# Finding the share of Ga replaced by Al that gives Ga4BiSb3 (Pmm2) the maximum zone-centre vibration frequency we want

Suppose we want the maximum zone-centre vibration frequency of Ga4BiSb3 (Pmm2) to be 304 cm⁻¹, give or take 5 cm⁻¹. What share of Ga replaced by Al is needed? Calculations with PET-MAD-S 1.6, using UPET, will tell us. Each calculation has to use one of the settings listed here: 0, 25, 50, 75 and 100 %.

At 75 %, the first run comes out at 322 cm⁻¹. That is too high, and a single run cannot tell us which way to go, so we make a second run at 25 %. It gives 305 cm⁻¹. That falls within the tolerance, and the search is complete.